Target: a maximum zone-centre phonon frequency without LO shift of 1722 cm⁻¹ ± 60 cm⁻¹, sought among 12 crystals that contain magnesium. Each candidate is a separate PBEsol calculation in VASP. The mean atomic mass of each candidate is already known and is listed below.

```json
[
  {"candidate": "BaMgFeH6 (F-43m)", "mean atomic mass (u)": 25},
  {"candidate": "MgZn2Se3 (I-4m2)", "mean atomic mass (u)": 65},
  {"candidate": "MgCN2 (I-42d)", "mean atomic mass (u)": 16},
  {"candidate": "Mg3Cd3As4 (P-42m)", "mean atomic mass (u)": 71},
  {"candidate": "MgAu2 (cubic Laves)", "mean atomic mass (u)": 139},
  {"candidate": "MgWN2 (P6_3/mmc)", "mean atomic mass (u)": 59},
  {"candidate": "MgZnHF3 (Cmcm)", "mean atomic mass (u)": 25},
  {"candidate": "MgHg2S3 (Imm2)", "mean atomic mass (u)": 87},
  {"candidate": "Mg3SbP (P3m1)", "mean atomic mass (u)": 45},
  {"candidate": "Mg3ZnO4 (P-6m2)", "mean atomic mass (u)": 25},
  {"candidate": "MgZnPF (P-6m2)", "mean atomic mass (u)": 35},
  {"candidate": "MgBi (WC type)", "mean atomic mass (u)": 117}
]
```

Earlier results for crystals that contain magnesium show that those with a higher mean atomic mass mostly have a lower maximum zone-centre phonon frequency without LO shift, and this guided the choice of candidates.

MgCN2 is calculated first and gives 2128 cm⁻¹.

To bring the value down, a candidate with a higher mean atomic mass is needed. Mg3SbP, whose mean atomic mass is 45 u, gives 303 cm⁻¹.

Too low. Moving to a lower mean atomic mass, the search takes BaMgFeH6, at 25 u, which returns 1695 cm⁻¹.

The search ends with this crystal, whose result is within the tolerance.